The target is a uniaxial stress of 1.59 GPa for Si2GeSn (P3m1), to within 0.30 GPa. The setting varied is strain along [11-20] under uniaxial stress, and each run uses LDA in VASP. The data cover the settings -3, -1.5, +1.5 and +3 % and no others.

At -1.5 %, the starting point, the result is -1.58 GPa. Given that more stretching needs more tensile stress, and that the present result is too low, the search continues with +1.5 %. The value there is 1.46 GPa. With that, the result lies within the tolerance, and the search stops after two runs.